Our aim was to find a candidate among 12 crystals of four elements with a band gap within 0.200 eV of 2.333 eV. The calculations were done one crystal at a time in ABINIT with AM05. The structures we used were relaxed beforehand with a different method, PBEsol. The known mean atomic mass values of the candidates are these:

```
candidate,structure,mean atomic mass (u)
Si3GeSn2N8,Pm,36
ZrTiPb2O6,P4mm,65
Ba2ZrSnO6,P4/mmm,58
Sc4AlInN6,Cm,34
ZrHfSi2O8,I-4m2,38
ZnSiBiSb,I2_12_12_1,106
ZrHf2TiO8,Pm,52
AlGaInAs3,P3m1,73
Mg4TiSiO8,F-43m,22
Mg4HfSiO8,F-43m,31
KLaTi2O6,P4/mmm,37
LaAgSO,P3m1,74
```

Earlier results for crystals of four elements show that those with a higher mean atomic mass mostly have a smaller band gap. We used this to guide which candidate to try.

First we calculated Ba2ZrSnO6: 3.277 eV. This is too high, so next we tried a crystal with a higher mean atomic mass: AlGaInAs3, whose mean atomic mass is 73 u. It gives 0.206 eV. The linear estimate from the last two results is a mean atomic mass of about 63 u. We chose ZrTiPb2O6, the nearest of those left at 65 u, and got 2.401 eV. This matches 2.333 eV within the tolerance, so the search is over.